# Search over share of Sr replaced by Pb for a chosen volume per atom of SrTe (rock salt)

The question here is which share of Sr replaced by Pb brings the volume per atom of SrTe (rock salt) to 34.2 Å³, within 0.1 Å³. I ran PET-OMAD-S in UPET to find it. The available runs cover 0, 25, 50, 75 and 100 % and nothing in between.

At 50 % the result is 34.9 Å³.
The value is too high. With a single run I cannot tell the direction, so I make a second run at 0 %, which gives 36.1 Å³.
From a straight line through the last two runs I expect the target near 79 %, so I go to 75 %, the closest available. The result is 34.2 Å³.
That is within the tolerance, so I ended the search here after three runs.